The question here is which of 13 crystals of four elements has a volume per atom of 23.7 Å³, within 0.3 Å³. I calculated the volume per atom for one candidate at a time with PBE+U in VASP 6.6.1.

For all candidates the mean atomic mass is known beforehand, as shown here.

```
candidate	structure	mean atomic mass (u)
CoAg2Si2O6	Fdd2	39
Rb3NaV2O7	C222_1	38
Cs4SrMn3F12	R-3m	51
SrGd2AlP3	Cmce	75
MnBiO2F2	C2/c	56
Sr4ZrCr3O12	Cmmm	39
Li2MnFeF7	Imm2	23
CdCo2B2O7	R3c	30
Ba3VCoO7	Aea2	53
Ti2NiCuF11	C2/m	28
CaCo2C2O7	R32	24
CaLi2V2O7	Cmcm	22
ZnCdFe4O8	Pmmn	38
```

Earlier results for crystals of four elements show that those with a higher mean atomic mass mostly have a larger volume per atom, and I used this to guide the choice.

I began with CaCo2C2O7, which gave 14.9 Å³. The value was too low. MnBiO2F2 has a higher mean atomic mass (56 u) and gave 14.4 Å³. With MnBiO2F2, the value moved away from the target instead of toward it, so the mean atomic mass cannot be the only factor. As the result was below the target, the next candidate needed a higher mean atomic mass. SrGd2AlP3, with 75 u, gave 23.7 Å³. That places the crystal within the tolerance, and the search among the candidates ended there.